Target: a minimum direct gap of 1.57 eV, within 0.10 eV, for one of 12 crystals that contain germanium. Calculations are done one at a time with PBE in VASP. Earlier calculations give the mean nearest-neighbour distance of each candidate:

\begin{tabular}{lr}
\hline
candidate & mean nearest-neighbour distance (Å) \\
\hline
ScTaGe2O6 (Fm-3m) & 2.16 \\
Si7Ge5 (P3m1) & 2.40 \\
TiGeSn2O8 (Cmm2) & 1.97 \\
Si2Ge3PbN8 (Pm) & 1.82 \\
SiGePb2C4 (P3m1) & 2.03 \\
MgSi2GeO6 (R3) & 1.82 \\
Ge4SnTe3Se2 (I4mm) & 2.75 \\
GeO2 (P6\_322) & 1.75 \\
GeC (zinc blende) & 1.99 \\
Hf2SiGeO8 (R3m) & 1.73 \\
Hf4SiGeSn2O16 (Pmmm) & 1.96 \\
SiGe3N4O2 (P1) & 1.75 \\
\hline
\end{tabular}

For crystals that contain germanium, earlier results link a larger mean nearest-neighbour distance with a smaller minimum direct gap in most cases. Candidates are picked with this in mind.

The first calculation, for MgSi2GeO6, gives 3.65 eV. Since the value is too high, a crystal with a larger mean nearest-neighbour distance is chosen next. This is ScTaGe2O6, with 2.16 Å, and it gives 1.62 eV. This crystal fits the target, and the search ends after two runs.